The pressure at which the lattice parameter a of HfO2 (P4_2/nmc) reaches 3.5614 Å, within 0.0020 Å, is sought by calculations with PBE in CP2K. Calculations can be carried out at 0, 2, 4 and 8 GPa and at no other settings.

A first run is made at 4 GPa and gives 3.5571 Å.

The value obtained so far is too low. Since pressure usually shortens the lattice parameters, 0 GPa was run next, and 3.5763 Å was obtained.

A run at 2 GPa follows, as the target lies between the results at 0 GPa and 4 GPa. The value obtained is 3.5664 Å.

Neither 2 GPa nor 4 GPa gives a result within the tolerance, although the target of 3.5614 Å lies between them and no setting exists between the two. The best of them is 4 GPa, at 3.5571 Å. A straight line between their results meets 3.5614 Å at about 3.1 GPa.

All runs described above are listed below in the order in which they were made.

\begin{tabular}{lr}
\hline
pressure (GPa) & a (Å) \\
\hline
4 & 3.5571 \\
0 & 3.5763 \\
2 & 3.5664 \\
\hline
\end{tabular}